# The volume per atom as a criterion for choosing among crystals of space group P-6m2

There are 13 crystals of space group P-6m2 to choose from. We look for one with a volume per atom of 22.9 Å³, within 0.6 Å³, calculating one candidate at a time with vdW-DF-cx in SIESTA. The candidates and their known mean atomic masses appear in the table.

| candidate | mean atomic mass (u) |
|---|---|
| NbMoTe2Se2 | 100 |
| WMoP2Br2 | 84 |
| RbCdHCO3 | 37 |
| Al2CuAgO4 | 36 |
| GeSiC2 | 31 |
| InAu2Sb | 158 |
| HfMoTe2S2 | 99 |
| VMoS4 | 46 |
| NbWSe2S2 | 83 |
| TaMo5N6 | 62 |
| HfCo6Si2Ge4 | 68 |
| ReMoTe4 | 132 |
| GaInSe2 | 86 |

The choice is guided by a trend seen in earlier results for crystals of space group P-6m2. In these, the volume per atom is mostly larger where the mean atomic mass is higher.

Starting with ReMoTe4, we obtain 25.0 Å³. Too high a result points to a crystal with a lower mean atomic mass. The choice is NbMoTe2Se2, with 100 u. It yields 23.3 Å³. This lies within the tolerance. This crystal is the one that was sought.